The question was at which biaxial strain in the (10-10) plane the in-plane stress of Hf8O13 (R-3) reached 3.3 GPa, within 0.3 GPa. I answered it with calculations using PET-MAD-S 1.6+D3(BJ) in UPET. Runs were possible at -1.6, -0.8, +0.8 and +1.6 % and at no other settings.

The first run, at +0.8 %, gave 1.8 GPa. Since more stretching needs more tensile stress and the current value was too low, the next run went to +1.6 %. That run gave 3.5 GPa. That met the target: at +1.6 % the value was 3.5 GPa, against 3.3 GPa, after two runs in total.